The runs below search for the biaxial strain in the (0001) plane that gives Pb2TeSe (R-3m) a density of 7.927 g/cm³, allowing 0.006 g/cm³ either way. They were done with PET-OMat-S in UPET. The data set contains runs for -1, -0.5, 0, +0.5 and +1 %, and for no other settings.

Starting at 0 %, the calculation gives 7.903 g/cm³. Because stretching a crystal usually lowers its density, a value that is too low tells us which side to search next. The next setting is -1 %, with a result of 7.969 g/cm³. A linear estimate from the last two runs gives about -0.36 %. The next run is therefore at -0.5 %, the nearest available setting, and the result is 7.931 g/cm³. That lies close enough to the target of 7.927 g/cm³, so no further runs are needed.